Which of 11 crystals of space group Cm that contain nitrogen has a band gap of 3.879 eV, within 0.100 eV? To answer this, the band gap is calculated for one candidate at a time with PBE0 in VASP 6.6.1. All crystal structures were relaxed beforehand with PBEsol.

For every candidate, the mean atomic mass is known in advance:

```
candidate   mean atomic mass (u)
ScAlInN3                    38.1
GaBAsN                      42.4
ScAl3Ga2N6                  29.1
ScAl4GaN6                   25.6
GaInB2N4                    32.8
YSc4AlInN7                  36.3
YSc4In2N7                   42.6
AlGaIn6N8                   56.1
YScAl4N6                    27.2
ScAlGaN3                    30.6
AlGaB2N4                    21.8
```

The choice is guided by earlier results for crystals of space group Cm that contain nitrogen: within that group, those with a higher mean atomic mass mostly show a smaller band gap. Beginning with YSc4AlInN7, the result is 2.420 eV. That falls short, so the next candidate is ScAl4GaN6, with a lower mean atomic mass of 25.6 u. The calculation gives 5.661 eV. A linear estimate based on the last two results puts the required mean atomic mass at about 31.5 u. The nearest candidate left is ScAlGaN3, with 30.6 u, and the calculation gives 4.872 eV. The result is above the target, which points to a crystal with a higher mean atomic mass. GaInB2N4, whose mean atomic mass is 32.8 u, gives 3.945 eV. Being within the tolerance, this crystal satisfies the search, and no further candidates are examined.